Locating a prescribed elastic constant C12 within crystals of space group R-3m that contain platinum

Which of 10 crystals of space group R-3m that contain platinum has an elastic constant C12 of 128 GPa, within 3 GPa? The elastic constant C12 is calculated with MACE-MPA-0 in MACE 0.3.16, one candidate at a time.

Earlier calculations give the mean nearest-neighbour distance of each candidate:

| candidate | mean nearest-neighbour distance (Å) |
|---|---|
| CoPdPt2Si8 | 2.43 |
| NiCu2Pt | 2.54 |
| Nb2FePt3 | 2.66 |
| RbPt2S3 | 2.55 |
| MnCoPt6 | 2.69 |
| Fe3Ni4Pt | 2.57 |
| CoPtSi4 | 2.34 |
| Co3PtSiS2 | 2.28 |
| Fe5Pd3Pt2 | 2.62 |
| Fe2Ni2Pt | 2.53 |

Among crystals of space group R-3m that contain platinum, a larger mean nearest-neighbour distance has mostly gone with a higher elastic constant C12 in earlier results. The search uses this as a guide. The first candidate is RbPt2S3. Its elastic constant C12 comes out as 25 GPa. Below target, so the next candidate is Nb2FePt3, with a larger mean nearest-neighbour distance of 2.66 Å. It gives 140 GPa. The last two results define a straight line that reaches the target at a mean nearest-neighbour distance of about 2.65 Å. The next candidate, Fe5Pd3Pt2 (2.62 Å), gives 162 GPa. Fe5Pd3Pt2 moved the value away from the target. The mean nearest-neighbour distance is therefore not the only factor, and the search continues. Since the value is above the target, the search moves to a smaller mean nearest-neighbour distance. Fe3Ni4Pt, at 2.57 Å, yields 129 GPa. This matches 128 GPa within the tolerance. The search ends here.